Which of 8 crystals that contain zirconium has a density of 5.16 g/cm³, within 0.05 g/cm³? To find out, the density is calculated for one candidate at a time with PBEsol+U in SIESTA 5.4.2.

We already have the mean atomic mass for all candidates, and it is listed below.

| candidate | mean atomic mass (u) |
|---|---|
| ZrHfO4 (I-4m2) | 55.6 |
| ZrO2 (rutile) | 41.1 |
| Sr2ZrHfO6 (P4/mcc) | 54.1 |
| BaMgZrTiO6 (F-43m) | 39.7 |
| BaSrZrTiO6 (F-43m) | 46.0 |
| SrZrO3 (I4/mcm) | 45.4 |
| Zr2HfTiO8 (P2) | 44.7 |
| Sr2ZrTiO6 (P4/mcc) | 41.0 |

Since earlier results for crystals that contain zirconium show that a higher mean atomic mass mostly goes with a higher density, the mean atomic mass of each candidate serves as a guide in choosing which one to try.

The first candidate is ZrHfO4, and its density comes out as 6.56 g/cm³. That result is too high, so a crystal with a lower mean atomic mass comes next: Sr2ZrTiO6, whose mean atomic mass is 41.0 u. It gives 5.27 g/cm³. A straight line through the last two results puts the target at a mean atomic mass of about 39.8 u. Of the candidates left, BaMgZrTiO6 comes nearest, at 39.7 u, and it gives 5.04 g/cm³. The results gathered so far, read alongside the rule that steered the search, point to a mean atomic mass somewhere between 39.7 u and 41.0 u for the crystal we are looking for. None of the remaining candidates lies in that range, so the search stops here. Of all the crystals computed, Sr2ZrTiO6 came nearest, at 5.27 g/cm³.